The in-plane stress of GaInAs2 (P-4m2) depends on the biaxial strain in the (001) plane. The aim is a value of -0.6 GPa, within 0.1 GPa. The runs use PBE in VASP. Calculations are available only at -1.5, -0.75, +0.75 and +1.5 %.

The first run is at -1.5 %. It gives -1.3 GPa. A result that is too low calls for a change of setting. The change is chosen because more stretching needs more tensile stress. +0.75 % is taken next. It yields 0.6 GPa. The straight line through the last two points gives -0.67 %. The nearest possible setting is -0.75 %. There the value is -0.6 GPa. The result matches the target of -0.6 GPa within the tolerance. No further run is needed.

For reference, the following table gives every run in the order in which it was made.

| strain (%) | in-plane stress (GPa) |
|---|---|
| -1.5 | -1.3 |
| 0.75 | 0.6 |
| -0.75 | -0.6 |